We searched 9 crystals that contain titanium for an effective electron mass of 0.71 mₑ within 0.10 mₑ, running PBE in VASP on one candidate at a time. The table below lists the band gap of each candidate from earlier calculations.

| candidate | band gap (eV) |
|---|---|
| Ti2Pt2SiGe (R3m) | 0.873 |
| TiSiO4 (Cc) | 3.838 |
| Hf3TiO8 (I-42m) | 3.346 |
| Ba2Ti3PbO9 (P3m1) | 2.562 |
| NaLaTi4Pb2O12 (P-42m) | 1.754 |
| SrCaTi2O6 (Pmm2) | 2.049 |
| Zr2TiSi3O12 (P2) | 4.115 |
| Zr2HfTiO8 (Cm) | 2.841 |
| SrTiO3 (cubic perovskite) | 1.804 |

The choice was guided by earlier results for crystals that contain titanium: a larger band gap mostly went with a larger effective electron mass.

We started with Ba2Ti3PbO9, which gave 1.98 mₑ.

This was too high, so the next candidate had a smaller band gap: Ti2Pt2SiGe, at 0.873 eV. It gave 0.57 mₑ.

Since the result was too low, we chose NaLaTi4Pb2O12, with a larger band gap of 1.754 eV. It gave 0.68 mₑ.

It met the target of 0.71 mₑ, so no further crystals were examined.